At which pressure does the lattice parameter c of TiTaNbN3 (P3m1) come to 7.591 Å, within 0.003 Å? We find out with PBEsol in VASP 6.6.1. The runs exist for 0, 3, 6 and 9 GPa, and for no other settings.

At 6 GPa the calculation gives 7.548 Å.

Here pressure usually shortens the lattice parameters. Our result is too low, so 3 GPa is the sensible next step. It yields 7.568 Å.

We draw a straight line through the last two results. It hits the target near -0.5 GPa. We run at 0 GPa, the closest setting, and get 7.589 Å.

This lies within the tolerance of the target, so the search ends.